Which of 13 crystals of space group Amm2 that contain phosphorus has a volume per atom of 17.70 Å³, within 0.60 Å³? Candidates are calculated one at a time, using GFN1-xTB in tblite 0.8.0.

For every candidate, the mean atomic mass is already known:

\begin{tabular}{lr}
\hline
candidate & mean atomic mass (u) \\
\hline
Al2Ga2SbP3 & 51 \\
B6PN5 & 14 \\
Al3GaAsP3 & 40 \\
Al2GaInP4 & 45 \\
Al4SbAs2P & 51 \\
In4AsP3 & 78 \\
Al2GaInAsP3 & 51 \\
GaInP2 & 62 \\
Al4BiP3 & 51 \\
B4AsP3 & 26 \\
AlGa3As3P & 61 \\
InB5P6 & 30 \\
In4As3P & 89 \\
\hline
\end{tabular}

Earlier results cover crystals of space group Amm2 that contain phosphorus. In these, the volume per atom is mostly larger where the mean atomic mass is higher. The search uses this as a guide.

Candidate one is Al2Ga2SbP3. Result: 22.88 Å³.

That is too high. The next candidate has a lower mean atomic mass: InB5P6, at 30 u. It gives 17.55 Å³.

This is the crystal sought. The search ends.